A density of 12.6 g/cm³, within 0.3 g/cm³, is the target of this search among 11 crystals of space group P4/mmm. For each candidate, the density is obtained from a separate PBEsol calculation in VASP 6.6.1.

The following table gives the known mean atomic mass of every candidate.

| candidate | mean atomic mass (u) |
|---|---|
| MgHgS2 | 72 |
| Ti2Ta2NbIr5 | 151 |
| Fe5CoNiPt | 74 |
| BaMgO2 | 48 |
| CaHfCd6 | 112 |
| MnInNiCu | 73 |
| Sr2TaBiO6 | 66 |
| BaTi2SnS6 | 54 |
| Mn2AlAu | 83 |
| BaSrHfTiO6 | 55 |
| Al5CoW2 | 70 |

Candidates are selected using a trend found in earlier results for crystals of space group P4/mmm: those with a higher mean atomic mass mostly have a higher density.

1. A first calculation is made for Al5CoW2, yielding 8.2 g/cm³.
2. The last result falls short of the target. A candidate with a higher mean atomic mass is therefore calculated: CaHfCd6 (112 u), which yields 8.5 g/cm³.
3. This result is below the target, so a crystal with a higher mean atomic mass is taken next: Ti2Ta2NbIr5, whose mean atomic mass is 151 u. It gives 16.5 g/cm³.

The search was concluded without a match after three runs. Based on the results obtained and the rule used to guide the search, the sought crystal is expected to have a mean atomic mass between 112 u and 151 u, but none of the untried candidates falls within this range. The closest result was obtained for Ti2Ta2NbIr5, with 16.5 g/cm³.